This search determined the strain along [110] under uniaxial stress at which the uniaxial stress of NaF (rock salt) equalled −1.38 GPa within 0.10 GPa, using MACE-MPA-0 in MACE. Calculations could be carried out only at -2, -1, +1 and +2 %.

A first calculation at +2 % yielded 1.33 GPa. It was known that more stretching needs more tensile stress. As the value was too high, +1 % was chosen next, and it gave 0.67 GPa. From the last two runs, a linear estimate placed the target at roughly −2.1 %. The nearest setting available was −2 %, which gave −1.32 GPa. With this value inside the tolerance, the search was complete after three runs.